The question here is which of the 11 crystals of four elements comes to a minimum direct gap of 3.761 eV, to within 0.100 eV. Calculations are done one candidate at a time, with PBE in Quantum ESPRESSO. Earlier calculations give the following values of mean nearest-neighbour distance for the candidates:

```
candidate	structure	mean nearest-neighbour distance (Å)
Zn2CdHgS4	P-42m	2.423
LiGeBO4	I-4	1.602
LiCdPO4	I-4	1.715
K4LiInF8	C2/m	2.241
BaSc2SnO6	R32	2.066
Sr2GaAgO4	P4/mmm	2.146
La2MgTiO6	P4/mmm	2.088
Y2Sc3AlN6	Cm	2.210
MgZn3Se2S2	P3m1	2.411
MgAlInO4	R3m	1.961
GaInCdO4	Imma	2.084
```

Earlier results for crystals of four elements show that those with a larger mean nearest-neighbour distance mostly have a smaller minimum direct gap, and this guided the choice of candidates.

A first calculation for GaInCdO4 returns 1.030 eV.

Too low. Moving to a smaller mean nearest-neighbour distance, the search takes LiGeBO4, at 1.602 Å, which returns 4.894 eV.

Taking the last two results as points on a straight line places the target at a mean nearest-neighbour distance near 1.743 Å. With 1.715 Å, LiCdPO4 is the nearest remaining candidate. It gives 3.807 eV.

That matches 3.761 eV closely enough, so the search stops after three runs.